Calculations at the PBE level with VASP were used to find the pressure for which the volume per atom of CaRh2 (cubic Laves) equals 16.881 Å³ to within 0.060 Å³. The search is limited to the values 0, 2.5, 5, 7.5 and 10 GPa, at which calculations can be performed.

A value of 18.036 Å³ resulted from the initial run at 0 GPa.

The value obtained so far was too high. Since pressure lowers the volume per atom, the search moved to 2.5 GPa, which gave 17.693 Å³.

From a straight line through the two most recent points, the target is expected at about 8.4 GPa. The run at 7.5 GPa, the nearest available setting, yielded 17.102 Å³.

A linear estimate based on the last two results places the target near 9.4 GPa. The closest available setting is 10 GPa, at which 16.843 Å³ was obtained.

This result agrees with the target within the tolerance, so that no further runs were required.